# W (bcc): adjusting pressure to reach a chosen lattice parameter a

The question here is which pressure gives W (bcc) a lattice parameter a of 3.128 Å, within 0.002 Å. We calculate the lattice parameter a with PBEsol, using Quantum ESPRESSO 7.5. The calculations are possible at 0, 4, 8 and 12 GPa and at no other setting.

At 0 GPa, our first run yields 3.152 Å. The current value is too high, and pressure usually shortens the lattice parameters. The next setting is therefore 4 GPa. It returns 3.140 Å.

A straight line through the last two runs reaches the target at about 8.0 GPa. The nearest available setting is 8 GPa, which gives 3.128 Å. Since the value is within the tolerance, the search ends.

The following table summarises each run of this search in the order it takes place.

| pressure (GPa) | a (Å) |
|---|---|
| 0 | 3.152 |
| 4 | 3.140 |
| 8 | 3.128 |